Question: which of 8 crystals that contain sulfur reaches a net spin moment per atom of 0.225 μB, within 0.050 μB? I answer it one calculation at a time, with PBE+U in VASP. The volume per atom of every candidate is already known from earlier calculations. I list them here.

```
candidate,volume per atom (Å³)
KFeS2O8 (C2/m),14.58
Li2MnS2O8 (P2_1/c),12.63
GdTl9S6 (I4/m),29.85
NaCrS2O8 (C2/m),12.84
Eu2Al2GeS7 (P-42_1m),25.04
Sr2GdAu5S6 (C2/m),22.63
Co2S2O9 (Fdd2),12.60
EuZrS3 (Pnma),23.55
```

Among crystals that contain sulfur, a larger volume per atom has mostly gone with a larger net spin moment per atom in earlier results. This guides my choice.

First candidate: Li2MnS2O8. Result: 0.000 μB. Too low a result was obtained, and the next candidate, NaCrS2O8, was picked for its larger volume per atom of 12.84 Å³. Its result is 0.250 μB. NaCrS2O8 reaches 0.250 μB, close enough to 0.225 μB, after two runs.